The volume per atom of Pt5Rh3 (I4/mmm) depends on the biaxial strain in the (001) plane, and PBEsol runs in the unnamed code are used to find where it reaches 14.57 Å³, within 0.01 Å³. Runs are available only at the following settings: -0.5, 0, +0.5 and +1 %.

The initial run is made at 0 % and gives 14.45 Å³.

The result is too low, and because stretching a crystal usually gives it more volume, the search moves to +1 %. This run gives 14.57 Å³. With this result inside the tolerance, the workflow finishes after two runs.